Among 10 crystals of space group Pbam, the crystal with a minimum direct gap of 0.39 eV, within 0.05 eV, was searched for by calculating candidates individually with PBE in the unnamed plane-wave code.

Values of volume per atom for each candidate, taken from earlier calculations, are listed below.

```json
[
  {"candidate": "Nb2Pd3Te8", "volume per atom (Å³)": 28.87},
  {"candidate": "TiCd2O4", "volume per atom (Å³)": 12.34},
  {"candidate": "HfCd2O4", "volume per atom (Å³)": 13.49},
  {"candidate": "Cd2SnO4", "volume per atom (Å³)": 13.21},
  {"candidate": "Nb2Pd3Se8", "volume per atom (Å³)": 24.28},
  {"candidate": "Nb2S5", "volume per atom (Å³)": 28.29},
  {"candidate": "Nb2Pd3S8", "volume per atom (Å³)": 21.54},
  {"candidate": "Cd2SiO4", "volume per atom (Å³)": 11.18},
  {"candidate": "Ca2PbO4", "volume per atom (Å³)": 14.26},
  {"candidate": "Ca2SnO4", "volume per atom (Å³)": 13.43}
]
```

For crystals of space group Pbam, previous calculations indicate that those with a larger volume per atom mostly have a smaller minimum direct gap, and the next candidate was chosen on this basis. For the first candidate, Nb2Pd3S8, the calculation gave 0.87 eV. To lower the value, a candidate with a larger volume per atom was selected. Nb2Pd3Se8, with 24.28 Å³, gave 0.67 eV. A straight line through the last two results places the target at a volume per atom of about 28.12 Å³. Of the remaining candidates, Nb2S5 (28.29 Å³) comes closest, and it gave 0.36 eV. This crystal thus satisfies the target of 0.39 eV and concludes the search.